**Screening crystals that contain zinc for a target volume per atom**

I am looking for a crystal among 10 crystals that contain zinc whose volume per atom is 13.45 Å³, give or take 0.50 Å³. Each candidate is calculated separately with PBE in GPAW 26.7.0.

I start from the mean atomic mass, which is available for all candidates:

```
candidate,structure,mean atomic mass (u)
MgZn2Cd2Te5,C2/m,102
BaZn,CsCl type,101
ZnSiSe3,R3c,66
MgZnCdO3,P3m1,42
ZrZnO3,C2/m,41
Li2ZnAg4Pb,R-3m,90
YZn5,P6/mmm,69
ZnCuSeS,P3m1,60
ZnFeSeS,Cm,58
Ca2ZnPt,Amm2,85
```

I picked the candidate using earlier results for crystals that contain zinc, where the volume per atom is mostly larger when the mean atomic mass is higher. Starting with YZn5, I obtain a volume per atom of 17.09 Å³. The value lies above the target, which points to a lower mean atomic mass. The next candidate is ZnFeSeS, with 58 u, and it yields 21.07 Å³. The result for ZnFeSeS moved away from the target, against the rule of thumb, so mean atomic mass is not the only factor. I continue the search. Since the result is above the target, I picked a crystal with a lower mean atomic mass: ZrZnO3, at 41 u. It gives 13.61 Å³. That is within tolerance of the target, so this is the crystal the search was for.